Progress on matching a set effective hole mass among crystals that contain arsenic

We set out to find which of 14 crystals that contain arsenic has an effective hole mass of 0.391 mₑ, within 0.005 mₑ, calculating the effective hole mass with WC in SIESTA for one candidate at a time. Previous calculations provide the band gap for all candidates, which are summarised in the table that follows.

| candidate | band gap (eV) |
|---|---|
| BAs (wurtzite) | 1.3 |
| Al4AsP3 (Pm) | 1.6 |
| GaAlAs2 (Cm) | 1.1 |
| Al3Ga3AsP5 (Cm) | 1.4 |
| MgCdSi2As4 (I-4) | 1.0 |
| Al7Sb2As2P3 (R3m) | 0.3 |
| AlGa6As3P4 (R3m) | 1.0 |
| Al2AsP (R3m) | 1.3 |
| AlInAs2 (I-42d) | 0.8 |
| Ca6SbAsN2 (Fm-3m) | 0.5 |
| Al3Ga2As4P (Imm2) | 1.2 |
| MgSnAs2 (I-42d) | 0.4 |
| LiBeAs (P4/nmm) | 1.1 |
| Ga5AsP4 (I-4m2) | 1.4 |

The selection was guided by the trend seen earlier for crystals that contain arsenic, in which a larger band gap mostly comes with a larger effective hole mass. The search opened with AlGa6As3P4, which gave 0.178 mₑ. As that fell short of the target, Al4AsP3 followed, a crystal with a larger band gap (1.6 eV), and it gave 0.391 mₑ. With this result the sought crystal had been found, and no further candidates were examined.